**Finding the strain along [111] under uniaxial stress that gives GeC (zinc blende) a chosen birefringence**

We want to know at which strain along [111] under uniaxial stress the birefringence of GeC (zinc blende) comes to 0.080, allowing a deviation of 0.006. Calculations with r2SCAN in the unnamed code give the answer. The set of allowed settings is limited to 0, +1.2, +2.4 and +3.6 %.

We start at 0 %. This gives 0.000. The first run was made at an extreme setting, and the result was below the target. This leaves settings on one side only. We therefore try +2.4 % next and obtain 0.079. That is close enough to 0.080, and no further runs are needed.